## Finding the strain along the line at right angles to a shortest lattice vector under uniaxial stress that gives CrSBr (single layer) a target band gap

At what strain along the line at right angles to a shortest lattice vector under uniaxial stress does CrSBr (single layer) reach a band gap of 1.149 eV, within 0.002 eV? I worked it out with PBE+U calculations in FLEUR MaX-R8.1. I took the crystal structures from an earlier relaxation with r2SCAN and did not relax them again. The only settings I can do runs at are -2.4, -1.2, 0, +1.2 and +2.4 %.

At +1.2 % the first calculation gives 1.095 eV. This is below the target, but one run isn't enough to know where to go, so the second run was at 0 %, giving 1.124 eV. Fitting a straight line to the last two points puts the target near -1.0 %, so I ran the closest available setting, -1.2 %, and got 1.143 eV. Right direction, not far enough. Going on to -2.4 % gives 1.148 eV. This is close enough to 1.149 eV, so no further runs were needed.